### Looking through crystals of four elements for a set value of band gap

Our target is a band gap of 2.825 eV, within 0.100 eV, among 12 crystals of four elements. The band gap is calculated one crystal at a time with PBEsol in GPAW. The crystal structures had been relaxed beforehand, using PBE.

Each candidate's mean atomic mass is known in advance, and the table lists it.

```
candidate,mean atomic mass (u)
NaLiTaO2 (P3m1),48.58
SrCaTi2O6 (P4mm),31.94
ZnHgBiBr (P3m1),138.71
Si2SnCO8 (C2),26.24
ScTaN2F2 (P-4m2),48.65
Sr2CuCBr (P4/mmm),66.14
SiGeN2O (Cm),28.95
AlGaIn2O6 (Cm),42.23
Al8GaInAs10 (Cm),57.48
LaMnCoGe2 (I-4m2),79.61
AlGa2InSe6 (R3),75.51
Cd2SiSnN4 (Pc),53.46
```

Earlier results give a guide for crystals of four elements: when the mean atomic mass is higher, the band gap is mostly smaller.

The first candidate is ZnHgBiBr, and its band gap comes out as 0.000 eV.

The value is too low. Going to a lower mean atomic mass, the next candidate is AlGa2InSe6 at 75.51 u, giving 0.000 eV.

Below the target, so we choose Si2SnCO8, whose mean atomic mass of 26.24 u is lower, and obtain 2.789 eV.

This crystal meets the target, and we stop after three runs.